The question for GaSb (zinc blende) is at which biaxial strain in the (001) plane its mean nearest-neighbour distance reaches 2.677 Å, within 0.002 Å. We answer it with PET-MAD-S 1.6 calculations in UPET 0.3.1. The setup allows runs at -2, -1, 0, +1 and +2 % only, and nothing in between.

The search begins at +1 %, with a result of 2.667 Å.

Our current value was too low. Physics helps here: stretching a crystal usually moves its atoms apart. That fixes the side of the next setting, +2 %, and the run there gave 2.677 Å. The value is within the tolerance, and we stopped the search at this point, after two runs in total.